Finding the strain along [100] under uniaxial stress that gives WMoSe4 (P2_1/m) a chosen uniaxial stress

For WMoSe4 (P2_1/m), we want the strain along [100] under uniaxial stress that gives a uniaxial stress of 2.1 GPa within 0.2 GPa. Calculations with SevenNet-l3i5+D3(BJ) in SevenNet 0.13.0 settle this. The set of possible settings is limited to -2.4, -1.2, +1.2 and +2.4 %.

At -2.4 %, the first result is -1.8 GPa. The value so far is too low. Since more stretching needs more tensile stress, the next run uses -1.2 %, which gives -0.9 GPa.

A straight line through the two latest results hits the target at about +2.8 %. The closest setting is +2.4 %, with a result of 2.0 GPa. This meets the target of 2.1 GPa within the tolerance, so no further runs are needed. In total the search took three runs.